### The shear strain between [1-100] and [0001] at which GaN (wurtzite) attains a given band gap

The task is to find the shear strain between [1-100] and [0001] that brings the band gap of GaN (wurtzite) to 1.542 eV, within 0.006 eV, with PBE calculations in CP2K. Calculations are available only at 0, +1.5, +3 and +4.5 %.

Starting at 0 %, the result is 1.613 eV.

The value from the first run, made at an extreme setting, exceeds the target. With the search thus confined to one side, +3 % follows and gives 1.543 eV. This lies within the tolerance, and the search ends after two runs.